## Finding the biaxial strain in the (001) plane that gives CrFeNi2 (Pmmm) the wanted density

The goal is to find the biaxial strain in the (001) plane at which the density for CrFeNi2 (Pmmm) comes to 8.514 g/cm³, within 0.010 g/cm³. I ran SevenNet-l3i5 calculations in SevenNet 0.13.0 at several settings. For reference, the setup only allows runs at -1.6, -0.8, 0, +0.8 and +1.6 %.

At 0 %, the first calculation comes out at 8.455 g/cm³.

As the value is too low and stretching a crystal usually lowers its density, the search shifts to -0.8 %. That run gave 8.519 g/cm³.

Good enough, as it's inside the tolerance, and the search ends there.

Interpolated between the runs, the setting for exactly 8.514 g/cm³ is about -0.737 %.